The question is which biaxial strain in the (11-20) plane gives Mg2Mn3AlSe8 (R-3m) a volume per atom of 23.56 Å³, to within 0.04 Å³. I answered it with MACE-MPA-0 calculations in MACE 0.3.16. Runs are only available at -1, 0, +1 and +2 %.

The first run, at 0 %, gives 23.07 Å³.

Stretching a crystal usually gives it more volume. With the current value too low, that points to +2 %, and the run there gives 23.58 Å³.

Close enough to 23.56 Å³, so that ends the search after two runs.

Interpolated, the exact value 23.56 Å³ falls at about +1.92 %.